## Mg4ZnCdO6 (Pm): setting volume per atom by biaxial strain in the (001) plane

Goal: find the biaxial strain in the (001) plane at which the volume per atom of Mg4ZnCdO6 (Pm) reaches 10.157 Å³, within 0.010 Å³. Calculations with PBEsol in the unnamed plane-wave code. The grid of settings is fixed at -1, -0.5, 0, +0.5 and +1 %, so every run has to use one of these.

At −0.5 % the result is 9.983 Å³. As stretching a crystal usually gives it more volume, a value that is too low calls for a step toward +0.5 %. That run gives 10.126 Å³.

Right direction, not far enough. Next run at +1 %: 10.198 Å³. Result of the search: no setting fits. The neighbours +0.5 % and +1 % bracket 10.157 Å³, but both lie outside the tolerance. Closest is +0.5 % with 10.126 Å³. A straight line through both results crosses 10.157 Å³ at roughly +0.72 %.